### Finding a crystal with a given band gap among crystals of four elements

Using mBJ in VASP 6.6.1, we look through 13 crystals of four elements one by one for a band gap of 4.61 eV, within 0.20 eV. For the structures, we used geometries relaxed with PBEsol.

The mean atomic mass of all candidates is already available, as shown in the following table.

```
candidate    structure  mean atomic mass (u)
BaZrAl2O6       P4/mmm                 37.85
ZnAlInSe4          I-4                 74.72
SiGe3Sn2N8          Pm                 42.53
InAgSeS             Cc                 83.43
Si2GeSnO8        I-4m2                 31.29
KNaSeO4          P-3m1                 29.29
AlGa3In2N6        P3m1                 45.82
Zr2HfTiO8        I-42m                 44.73
Sr2ZrSnO6        Fm-3m                 48.12
In2BAsP2          Imm2                 62.89
Al3InAs3P           Pm                 56.44
AlGa2InO6           R3                 37.72
Zr4Zn3SnO12       Im-3                 43.59
```

In earlier work on crystals of four elements, the band gap has generally been smaller where the mean atomic mass is higher, so we pick candidates with that in mind.

1. Starting with ZnAlInSe4, the result is 2.45 eV.
2. This is below the target, so we move to a crystal with a lower mean atomic mass, namely Al3InAs3P (56.44 u), which gives 1.73 eV.
3. The result for Al3InAs3P has moved away from the target, against the rule of thumb, so the mean atomic mass is clearly not all that counts. The search continues. Since the value is too low, a crystal with a lower mean atomic mass comes next. That is KNaSeO4, at 29.29 u, and it yields 6.55 eV.
4. The linear estimate from the last two results is a mean atomic mass of about 40.22 u. The closest remaining candidate is SiGe3Sn2N8, at 42.53 u, which gives 2.57 eV.
5. The last two results, taken on a straight line, reach the target at a mean atomic mass of approximately 35.74 u. The candidate closest to this value is AlGa2InO6 (37.72 u), for which the result is 4.65 eV.

That matches the target of 4.61 eV, and the search stops after five runs.